### Screening crystals that contain indium for a chosen value of the Debye temperature

The task is to find, among 12 crystals that contain indium, a crystal whose Debye temperature is 501.27 K to within 10.00 K. Candidates are computed one by one with SevenNet-l3i5 in SevenNet.

From earlier calculations, the candidates have these values of mean nearest-neighbour distance:

| candidate | mean nearest-neighbour distance (Å) |
|---|---|
| LiInSe2 (P-4m2) | 2.5854 |
| AlGa2InS6 (Cm) | 2.3224 |
| TaNb2In (P2/m) | 2.8241 |
| LiInO (P4/mmm) | 2.1617 |
| YAlIn2O6 (R3) | 2.0271 |
| GaInAg2O4 (P2/c) | 2.0794 |
| YScIn2N4 (P1) | 2.2973 |
| AlGa3In2N6 (P31m) | 1.9688 |
| Al2GaInSbP3 (P1) | 2.4399 |
| InB2N3 (Cmc2_1) | 1.6685 |
| In3AsP2 (P3m1) | 2.5933 |
| Sc2GaInSe6 (R3) | 2.5882 |

Earlier results for crystals that contain indium show that those with a larger mean nearest-neighbour distance mostly have a lower Debye temperature. This guides the choice of the next candidate.

1. We start with YAlIn2O6, whose Debye temperature comes out as 483.69 K.
2. Since this falls short, we choose a candidate with a smaller mean nearest-neighbour distance, namely AlGa3In2N6 (1.9688 Å). Its result is 508.25 K.

This result is within the tolerance of the target value, so the search stops, having needed two runs.